For AgInTe2 (I-42d), the share of Te replaced by Se is sought at which its mean nearest-neighbour distance comes to 2.6789 Å, within 0.0070 Å, by means of PET-MAD-S 1.6+D3(BJ) calculations performed with UPET. Calculations are available only at 0, 25, 50, 75 and 100 %, so the answer can be given only in terms of these settings.

The first setting tried is 100 %, which gives 2.6053 Å.

With the first run at one end of the range producing a value that was too low, only settings lying on one side were left to examine. Of these, 50 % came next, and the result was 2.6659 Å.

This is closer to the target but still short of it, and the search therefore continues in the same direction at 0 %, which yields 2.7838 Å.

Since the target falls between the results at 0 % and 50 %, a setting between them, 25 %, is tried next, giving 2.6825 Å.

This lies within the tolerance of the target, and the search therefore ends here.

Between the runs already made, the value of exactly 2.6789 Å would be reached at roughly 30.4 %, according to an interpolation.